Which of the crystals that contain antimony had the wanted minimum direct gap

The goal was to find, among 11 crystals that contain antimony, a crystal with a minimum direct gap of 2.64 eV, give or take 0.08 eV. Candidates were calculated one by one with PBE in Quantum ESPRESSO.

Earlier calculations had already given the volume per atom of each candidate, as listed below.

| candidate | volume per atom (Å³) |
|---|---|
| Zr4Co4Sb3As (P-43m) | 18.375 |
| Al2GaSbAs2 (Cm) | 25.635 |
| Al2SbP (R3m) | 25.206 |
| LiBeSb (P6_3/mmc) | 19.491 |
| K5AuSb2 (R-3m) | 37.374 |
| Ca2SbPO6 (Fm-3m) | 12.175 |
| Zr2AgSbO6 (P4/mmm) | 13.964 |
| BiSbO4 (Cmmm) | 14.798 |
| Ti2AgSbO6 (R3) | 13.704 |
| K2BiSbO6 (R3) | 16.981 |
| Cs3Sb2I9 (P-3m1) | 49.360 |

The choice of candidates drew on a pattern seen earlier in crystals that contain antimony: where the volume per atom was larger, the minimum direct gap was mostly smaller.

The search began with K5AuSb2, which gave 1.02 eV.

The value was too low, pointing to a smaller volume per atom. The next candidate, Zr2AgSbO6 with 13.964 Å³, gave 1.15 eV.

Since the value was below the target, Ca2SbPO6 was tried next, with a smaller volume per atom of 12.175 Å³. The result was 3.16 eV.

Since the value was above the target, Ti2AgSbO6 was tried next, with a larger volume per atom of 13.704 Å³. The result was 2.59 eV.

This crystal met the target, and the search ended there.